# Finding the biaxial strain in the (0001) plane that gives In2AsN (R3m) a desired volume per atom

We want to find the biaxial strain in the (0001) plane at which In2AsN (R3m) has a volume per atom of 22.03 Å³, to within 0.04 Å³, using PBE calculations in VASP. Calculations are available only at the following settings: -0.8, 0, +0.8 and +1.6 %.

We begin at 0 % and obtain 22.24 Å³. With the result too high, we can rely on a simple physical fact: stretching a crystal usually gives it more volume. The setting that this suggests next is -0.8 %, and it gives 22.00 Å³. This is close enough to 22.03 Å³ to end the search, which took two runs in total.